# Candidates from crystals that contain calcium for a required density

The task is to pick out, from 14 crystals that contain calcium, a crystal whose density is 6.588 g/cm³ within 0.200 g/cm³. Candidates are run one after another with MACE-MPA-0 in MACE. The table gives the mean atomic mass of every candidate, already known before the search.

| candidate | mean atomic mass (u) |
|---|---|
| CaGe2PbO6 (P4/mmm) | 48.85 |
| Ca4Nb2O9 (P-3m1) | 32.67 |
| Ca2TiTaO6 (I4/m) | 40.50 |
| Ca2ZrTiO6 (Fm-3m) | 31.52 |
| CaMg3CdO5 (Imm2) | 30.54 |
| Ca3CO (Pm-3m) | 29.65 |
| CaPd2As2 (I4/mmm) | 80.55 |
| CaHfAl2O6 (Imm2) | 36.85 |
| CaZrSnPbO6 (F-43m) | 55.32 |
| CaPdSO (Pmmm) | 48.64 |
| CaCu2PbSe4 (P4/mmm) | 86.28 |
| Ca2Pb2BiSbS (I4mm) | 122.48 |
| BaCaHg2O4 (P4/mmm) | 80.32 |
| CaMgO2 (Pmn2_1) | 24.10 |

In earlier results for crystals that contain calcium, a higher density was mostly found together with a higher mean atomic mass. This steers the choice.

Started with CaPd2As2. Its density comes out at 6.899 g/cm³. The value is too high, so the next pick has a lower mean atomic mass. BaCaHg2O4, with 80.32 u, gives 7.821 g/cm³. BaCaHg2O4 breaks the rule of thumb, moving away from the target. So the mean atomic mass does not settle the matter by itself. Carrying on. Since the last result is too high, tried CaZrSnPbO6 (a lower mean atomic mass, 55.32 u) and got 6.481 g/cm³. This is the crystal sought (target 6.588 g/cm³). Search stopped after three runs.